The aim here is a lattice parameter c of 4.696 Å for HfTiO4 (Pmn2_1), to within 0.003 Å, by adjusting the pressure. Each trial is a calculation with PBE in VASP 6.6.1. It helps to keep in mind that the calculations cover just 0, 2, 4 and 6 GPa, and nothing beyond these settings.

A first calculation at 0 GPa yields 4.737 Å.
The value so far is too high. Since pressure usually shortens the lattice parameters, the next setting to try is 2 GPa, on the side this points to. It gives 4.719 Å.
A straight line through the last two runs reaches the target at about 4.6 GPa. The nearest available setting is 4 GPa, which gives 4.702 Å.
That was a move in the right direction, though it fell short. Going further, to 6 GPa, gives 4.686 Å.
The target of 4.696 Å falls in the gap between two neighbouring settings, 4 GPa and 6 GPa. Both results stay outside the tolerance, so no setting qualifies. The best available is 4 GPa, giving 4.702 Å, while a straight-line estimate between the two points to about 4.8 GPa.

A summary of all these runs, in the order in which they were made, is given in the table.

```
pressure (GPa),c (Å)
0,4.737
2,4.719
4,4.702
6,4.686
```